## Matching a wanted maximum zone-centre phonon frequency without LO shift within crystals of space group Cmcm

Which of 9 crystals of space group Cmcm has a maximum zone-centre phonon frequency without LO shift of 97.6 cm⁻¹, within 20.0 cm⁻¹? The maximum zone-centre phonon frequency without LO shift is calculated with LDA in CP2K, one candidate at a time.

The mean nearest-neighbour distance of each candidate is known from earlier calculations. The values are listed below.

```
candidate  mean nearest-neighbour distance (Å)
C                                        1.513
AlSb                                     2.755
InI                                      3.182
Si                                       2.320
InCl                                     2.803
CaGe                                     2.801
AlGa                                     2.663
CaSn                                     3.024
InBr                                     2.962
```

For crystals of space group Cmcm, a larger mean nearest-neighbour distance mostly goes with a lower maximum zone-centre phonon frequency without LO shift. The search uses this trend to pick candidates. For CaGe, the first candidate, the maximum zone-centre phonon frequency without LO shift is 226.0 cm⁻¹. The value exceeds the target. A larger mean nearest-neighbour distance is called for. InBr has 2.962 Å and gives 107.9 cm⁻¹. This is the crystal that was sought.